### Finding the pressure that gives Lu (hcp) a target volume per atom

This workflow looks for the pressure that brings the volume per atom of Lu (hcp) to 27.7 Å³, with a tolerance of 0.1 Å³. The calculations use PBEsol in the unnamed code. Calculations are possible at -2, -1, 0, 0.9, 2.1, 4.5, 9, 15, 22.5 and 30 GPa. Settings in between these values are not covered.

Starting at 0 GPa, the calculation returns 27.5 Å³. The current result is too low. Since pressure lowers the volume per atom, the next setting is chosen on the side that corrects this, which is -1 GPa. It gives 28.1 Å³. The target of 27.7 Å³ lies between the results for -1 GPa and 0 GPa, which are neighbouring settings, but neither result is within the tolerance. The closest is 0 GPa, with 27.5 Å³. A straight line between the two results reaches the target at about -0.33 GPa.